# Search over share of Sb replaced by As for a wanted volume per atom of ScSb (rock salt)

It was to be found at which share of Sb replaced by As the volume per atom of ScSb (rock salt) comes to 20.4 Å³, within 0.2 Å³. For this, calculations were run with LDA in GPAW. The settings at which runs are possible are limited to 0, 25, 50, 75 and 100 %.

A value of 23.6 Å³ was obtained from the first run, at 0 %. Since the first run already used an extreme setting and its value came out too high, the search could only continue in one direction. The next run was made at 25 %, which gave 22.6 Å³. The last two runs, joined by a straight line, reach the target at about 80 %. The run at 75 %, the nearest available setting, gave 20.4 Å³. The tolerance is met by this value, so the search was concluded.